PBE calculations in CP2K 2026.2, done one candidate at a time, are used to find which of 14 films with (11-20) faces has a work function within 0.070 eV of 2.812 eV. The mean nearest-neighbour distance of each candidate is known from earlier calculations and is listed in the table below.

| candidate | crystal structure | film | mean nearest-neighbour distance (Å) |
|---|---|---|---|
| SbAs(11-20) | – | 10 Å, Sb at the surface | 2.65 |
| NiAuSn2(11-20) | P-3m1 | 12.5 Å | 2.64 |
| RhGe(11-20) | wurtzite | 3.7 Å | 2.48 |
| PtTeSe(11-20) | P3m1 | 9.8 Å | 2.54 |
| TaC(11-20) | P6_3/mmc | 3.7 Å | 2.03 |
| NbSiGeC(11-20) | P3m1 | 5.5 Å | 2.08 |
| HfTaO4(11-20) | R-3m | 7.1 Å | 2.01 |
| TiCuO2(11-20) | R-3m | 7.3 Å | 1.92 |
| Zr2Hf3W5C5(11-20) | – | 8 Å, Zr at the surface | 2.11 |
| TiMoN2(11-20) | P-6m2 | 7.2 Å | 2.04 |
| Ti2InC(11-20) | P6_3/mmc | 4.7 Å | 2.27 |
| AlIr(11-20) | R-3m | 8.4 Å | 2.57 |
| SiGe2C(11-20) | P3m1 | 5.4 Å | 2.08 |
| Sn2Sb3As5(11-20) | – | 10 Å, Sn at the surface | 2.77 |

For films with (11-20) faces, earlier results suggest that the work function is mostly larger where the mean nearest-neighbour distance is larger. We use this as a guide.

Starting with Ti2InC(11-20), we obtain 3.692 eV. Because the last result is too high, the next choice is HfTaO4(11-20), a crystal with a smaller mean nearest-neighbour distance (2.01 Å). It gives 2.841 eV. This crystal therefore meets the target of 2.812 eV, and the search is complete.